## Looking through crystals of space group Pm that contain oxygen for a given effective electron mass

The aim is to find, among 10 crystals of space group Pm that contain oxygen, a crystal whose effective electron mass is 0.30 mₑ within 0.03 mₑ. We calculate one candidate after another, using PBE in SIESTA 5.4.2. All structures used here had first been relaxed with PBEsol.

Earlier calculations provide the minimum direct gap of every candidate. We collect them in the following table.

| candidate | minimum direct gap (eV) |
|---|---|
| AlIn3O6 | 0.81 |
| HfSi2GeO8 | 1.84 |
| ZnBe2CdO4 | 1.51 |
| K2TaNbO6 | 2.13 |
| Hf2SiGeO8 | 2.48 |
| BaTi2PbO6 | 1.99 |
| Lu3AlO6 | 2.11 |
| BaZr2PbO6 | 3.47 |
| BaHf2PbO6 | 3.97 |
| Mg3Cd5O8 | 0.64 |

Within crystals of space group Pm that contain oxygen, earlier results show the minimum direct gaps and effective electron masses mostly rising together, with a larger minimum direct gap usually meaning a larger effective electron mass. This is what guides our choice.

Our first choice is K2TaNbO6. Its effective electron mass is 0.47 mₑ. That is too high, so next comes a crystal with a smaller minimum direct gap: ZnBe2CdO4, whose minimum direct gap is 1.51 eV. It gives 0.31 mₑ. Its value matches the target of 0.30 mₑ within the tolerance, so this is the crystal the search was meant to find.